Among 11 crystals of the Cu3Au type, the aim was to find one whose density is 5.3 g/cm³, give or take 0.4 g/cm³. Each candidate was calculated in turn with PET-OMAD-S, using UPET.

The table below lists each candidate together with its mean atomic mass, known beforehand.

```
candidate,mean atomic mass (u)
VZn3,61.77
Ca3Li,31.79
Nb3Ge,87.84
InCu3,76.36
CaLi3,15.22
HfAl3,64.86
NaZn3,54.78
InAg3,109.61
InAu3,176.43
LaY3,101.41
Nb3Ga,87.11
```

Among crystals of the Cu3Au type, a higher mean atomic mass usually goes with a higher density, at least in earlier results. That steered which candidates I picked.

1. The search began with CaLi3, giving 1.0 g/cm³.
2. The value falls short, which calls for a higher mean atomic mass. VZn3, with 61.77 u, gave 7.7 g/cm³.
3. Fitting a straight line to the last two results gives a mean atomic mass of 45.10 u or so for the target. Among the rest, NaZn3 is closest at 54.78 u, and its value came to 5.4 g/cm³.

This crystal fits the target, so no further candidates needed checking.